Tuning the lattice parameter a of NbC (rock salt) by pressure

At which pressure does the lattice parameter a of NbC (rock salt) come to 4.4331 Å, within 0.0010 Å? Calculations with PBEsol in CP2K 2026.2 answer this. Runs are available only at the following settings: 0, 2, 4 and 6 GPa.

The search starts at 0 GPa, which gives 4.4503 Å.

The value so far is too high. Since pressure usually shortens the lattice parameters, the next setting to try is 2 GPa, and it gives 4.4413 Å.

From a straight line through the two latest results, the target should be reached at roughly 3.8 GPa. At 4 GPa, the nearest setting available, the result is 4.4326 Å.

That is within the tolerance of the target, so the search ends after three runs in total.